At which biaxial strain in the (100) plane does the in-plane stress of TiAl (P4/mmm) come to 5.98 GPa, within 0.60 GPa? Calculations with MACE-MPA-0 in MACE are used to answer this. Calculations are available only at the following settings: -2.4, -1.2, +1.2 and +2.4 %.

The first run, at −2.4 %, gives −6.39 GPa. Because more stretching needs more tensile stress, a value that is too low points the search towards −1.2 %, where the result is −3.13 GPa. A linear estimate from the last two runs puts the target at about +2.2 %. The closest setting available is +2.4 %, and it gives 5.61 GPa. This value is acceptable, being within the tolerance, and the search concludes with three runs in all.